### Screening crystals that contain zinc for a given minimum direct gap

Which of 10 crystals that contain zinc has a minimum direct gap of 1.9 eV, within 0.1 eV? The minimum direct gap is calculated with LDA in SIESTA 5.4.2, one candidate at a time. The crystal structures had been relaxed with r2SCAN before these calculations.

The mean atomic mass of each candidate is already known. The table lists it.

```json
[
  {"candidate": "ZnS", "structure": "R3m", "mean atomic mass (u)": 48.72},
  {"candidate": "Mg2ZnHgTe3S", "structure": "Pmm2", "mean atomic mass (u)": 91.18},
  {"candidate": "ZnSn2Pb3Se6", "structure": "P4mm", "mean atomic mass (u)": 116.52},
  {"candidate": "ZnAlGaSe4", "structure": "I-4", "mean atomic mass (u)": 68.28},
  {"candidate": "Zn2SnF6", "structure": "P-62m", "mean atomic mass (u)": 40.38},
  {"candidate": "InGaZnO4", "structure": "R3m", "mean atomic mass (u)": 44.85},
  {"candidate": "Mg3ZnS4", "structure": "C2/m", "mean atomic mass (u)": 33.32},
  {"candidate": "Zn5PbTe6", "structure": "P3m1", "mean atomic mass (u)": 108.31},
  {"candidate": "ZnAg2SnS4", "structure": "I-42m", "mean atomic mass (u)": 66.01},
  {"candidate": "Zn2Cd4Te5Se", "structure": "Pmm2", "mean atomic mass (u)": 108.11}
]
```

The choice follows a trend seen in earlier results for crystals that contain zinc. Those with a higher mean atomic mass mostly have a smaller minimum direct gap.

The first candidate is InGaZnO4. Its minimum direct gap comes out at 1.3 eV.

Too low. The next candidate should have a lower mean atomic mass. Mg3ZnS4, at 33.32 u, gives 1.8 eV.

This is the answer. Mg3ZnS4 reaches 1.8 eV and meets the target after two runs.